**Finding a target minimum direct gap among crystals that contain cadmium**

Goal: a minimum direct gap of 2.338 eV, to within 0.100 eV. The candidates are 9 crystals that contain cadmium. PBE calculations in VASP 6.6.1 are run for one at a time.

From earlier calculations, we already have the formation energy for each candidate:

```
candidate,formation energy (eV/atom)
Cd2TeS (P-4m2),-0.509
TiCd2SiO6 (P4/mmm),-1.961
GaInCdO4 (R3m),-1.491
BaCdF4 (P4/mmm),-2.981
RbKCd2F6 (Fm-3m),-2.432
CdF2 (fluorite),-2.179
Cd2TeSe (P3m1),-0.521
Nb2Cd2O7 (Fd-3m),-2.140
MgZn3Cd2O6 (Cm),-1.477
```

Earlier results for crystals that contain cadmium show a trend. Those with a higher formation energy mostly have a smaller minimum direct gap. This guides the choice.

Candidate one is MgZn3Cd2O6. Its calculated minimum direct gap is 0.582 eV.

That is too low. So a crystal with a lower formation energy comes next: RbKCd2F6, whose formation energy is -2.432 eV/atom. It gives 3.097 eV.

Linear estimate: formation energy near -2.144 eV/atom. Of the remaining crystals, Nb2Cd2O7 is closest (-2.140 eV/atom). The calculation gives 2.326 eV.

Close enough. This is the crystal with a result near 2.338 eV, and no more candidates are needed.